Matching a target density among crystals of space group P4/mmm

The question is which of 14 crystals of space group P4/mmm has a density of 15.2 g/cm³, to within 0.4 g/cm³. We answer it with r2SCAN calculations in the unnamed code, one candidate at a time. Each candidate's mean atomic mass, known in advance, appears in the table below.

| candidate | mean atomic mass (u) |
|---|---|
| InSn | 116.76 |
| TiNbAl5Mo | 46.45 |
| ZrHfSiC | 77.45 |
| BaTiS2O | 53.06 |
| Al3NiRu2 | 56.96 |
| TiNbRu2 | 85.73 |
| TiAgIr2 | 135.04 |
| Ti2TaRu3 | 96.65 |
| TaCo2Ir | 122.76 |
| BaSrHf2O6 | 67.79 |
| Mg2TeSe | 63.80 |
| Ca2TiSnO6 | 34.27 |
| Sr2ZrRuO6 | 46.35 |
| LiInSe2 | 69.93 |

In earlier results for crystals of space group P4/mmm, the density is mostly higher where the mean atomic mass is higher. This guides which candidate we examine next.

A first calculation for BaTiS2O gives 4.6 g/cm³. The value falls short of the target, and we choose TiAgIr2, whose mean atomic mass is higher at 135.04 u. It gives 15.1 g/cm³. With this result, the search finds the crystal that matches the target of 15.2 g/cm³.